# Picking a candidate from crystals of three elements by volume per atom

This memo tracks a search through 10 crystals of three elements for a volume per atom of 18.64 Å³, within 0.40 Å³. Each candidate is run separately with CHGNet 0.3.0 in the chgnet package.

The mean atomic mass of each candidate is already known and is listed below.

```
candidate,mean atomic mass (u)
EuTiO3 (cubic perovskite),49.6
Si2GeSn (P-4m2),61.9
InCuO3 (R3m),45.3
LiNO3 (R-3c),13.8
GeSn2C (Pmn2_1),80.5
NbMnO4 (P2/c),35.3
Mo2SiGe3 (Pm),73.0
TiSi3O8 (P3),21.7
Zn4Se3S (Pm-3m),66.3
TiAl2Pt (Heusler),74.2
```

Within crystals of three elements, the volume per atom is mostly larger when the mean atomic mass is higher, based on earlier results. We lean on that here.

1. We start with NbMnO4. Its volume per atom is 11.47 Å³.
2. That is too low, so we move to a crystal with a higher mean atomic mass: Zn4Se3S, at 66.3 u. It gives 18.51 Å³.

This crystal fits the requirement, which wraps up the search after two runs.